Among 11 crystals of two elements, I looked for one with a density of 1.875 g/cm³, give or take 0.400 g/cm³. Each candidate was calculated separately with PBE in VASP.

For each candidate, the mean atomic mass is already available:

<table>
<tr><th>candidate</th><th>structure</th><th>mean atomic mass (u)</th></tr>
<tr><td>HgO</td><td>P3_121</td><td>108.3</td></tr>
<tr><td>NaO</td><td>P6_3/mmc</td><td>19.5</td></tr>
<tr><td>Ta5N6</td><td>P6_3/mcm</td><td>89.9</td></tr>
<tr><td>MnGa4</td><td>Im-3m</td><td>66.8</td></tr>
<tr><td>Li3Au</td><td>Fm-3m</td><td>54.4</td></tr>
<tr><td>Ca2N</td><td>R-3m</td><td>31.4</td></tr>
<tr><td>WO3</td><td>P1</td><td>58.0</td></tr>
<tr><td>Ti3C2</td><td>R3m</td><td>33.5</td></tr>
<tr><td>Zr3Se</td><td>P6_322</td><td>88.2</td></tr>
<tr><td>Fe2Re</td><td>P6_3/mmc</td><td>99.3</td></tr>
<tr><td>Sn4P3</td><td>R-3m</td><td>81.1</td></tr>
</table>

What helps here is that, in earlier results for crystals of two elements, a higher mean atomic mass has mostly come with a higher density. So the mean atomic mass can guide which one to check.

The first calculation is for Sn4P3. It gives 5.637 g/cm³.

Since the result is above the target, I picked a crystal with a lower mean atomic mass, Li3Au with 54.4 u, and got 5.812 g/cm³.

Li3Au went in the opposite direction to what the mean atomic mass suggested, so the mean atomic mass is only a rough guide. Since the result is above the target, I picked a crystal with a lower mean atomic mass, NaO with 19.5 u, and got 1.931 g/cm³.

This one meets the target of 1.875 g/cm³, so the search ends here after three runs.